Which of the crystals of space group P2_1 that contain oxygen has the wanted band gap

Among 12 crystals of space group P2_1 that contain oxygen, I looked for one with a band gap of 2.48 eV, give or take 0.20 eV. Each candidate was calculated separately with HSE06@PBE in GPAW 26.7.0. The structures themselves come from an earlier relaxation with PBEsol, not with the method used here. Known mean atomic mass for all candidates:

| candidate | mean atomic mass (u) |
|---|---|
| AlNO4 | 17.50 |
| Cd3Se3O10 | 45.88 |
| BaSrSn2O4 | 65.80 |
| TaAlO4 | 45.32 |
| NaCaSiHO4 | 19.52 |
| GeCO4 | 24.77 |
| Cd3Te3O10 | 55.00 |
| YTaO4 | 55.64 |
| SiCO4 | 17.35 |
| NbInTe2O2 | 82.49 |
| Mg2AlInP2O10 | 25.77 |
| SnCO4 | 32.45 |

Among crystals of space group P2_1 that contain oxygen, the earlier data show mean atomic mass and band gap mostly moving in opposite directions: a higher mean atomic mass usually means a smaller band gap. The choice of candidates follows that. YTaO4 comes first, at 5.04 eV. That's too high, so next is a crystal with a higher mean atomic mass: NbInTe2O2, at 82.49 u. It gives 1.00 eV. Drawing a straight line through the previous two points, the target should be near a mean atomic mass of 72.65 u. The nearest remaining candidate is BaSrSn2O4, at 65.80 u, which gives 2.43 eV. This crystal fits 2.48 eV, which means the search is over after three runs.